Screening films that contain chlorine for a given surface energy

Using MACE with MACE-MPA-0+D3(BJ), we calculate the surface energy of 13 films that contain chlorine one by one until one comes to 0.26 J/m², within 0.02 J/m². Earlier calculations give the mean nearest-neighbour distance of each candidate:

```
candidate       crystal structure    film  mean nearest-neighbour distance (Å)
K2BrCl(11-20)                R-3m   4.5 Å                                3.040
AgCl(001)               rock salt  11.2 Å                                2.760
CaCl2(010)                   Pnnm  19.2 Å                                2.706
K3Na2Cl5(010)                Immm   6.1 Å                                2.949
Zn2NCl(010)                Pna2_1   3.6 Å                                1.976
Bi4PClO4(010)                C2/m   7.7 Å                                2.294
SrCaPCl(110)               P4/mmm   9.1 Å                                2.874
Cd2PCl(11-20)                P3m1   6.5 Å                                2.531
KCl(001)                rock salt  18.7 Å                                3.138
CsTlICl(110)                 P4mm   6.8 Å                                3.152
CsNiCl3(11-20)           P6_3/mmc  14.2 Å                                2.607
CdBiS2Cl(001)                Pnma  18.8 Å                                2.602
CsLi2Cl3(110)                Cmcm   7.3 Å                                2.502
```

Among films that contain chlorine, a larger mean nearest-neighbour distance has mostly gone with a lower surface energy in earlier results, and the search uses this as a guide.

First, CdBiS2Cl(001): the result is 0.59 J/m². To bring the value down, the next candidate has a larger mean nearest-neighbour distance. This is K2BrCl(11-20) at 3.040 Å, giving 0.38 J/m². Too high. The next choice is CsTlICl(110), whose mean nearest-neighbour distance of 3.152 Å is larger, and its result is 0.16 J/m². A linear estimate from the last two results gives a mean nearest-neighbour distance of about 3.101 Å. The closest remaining candidate is KCl(001), at 3.138 Å, which yields 0.24 J/m². That meets the target of 0.26 J/m² within the tolerance. The search ends here, after four runs.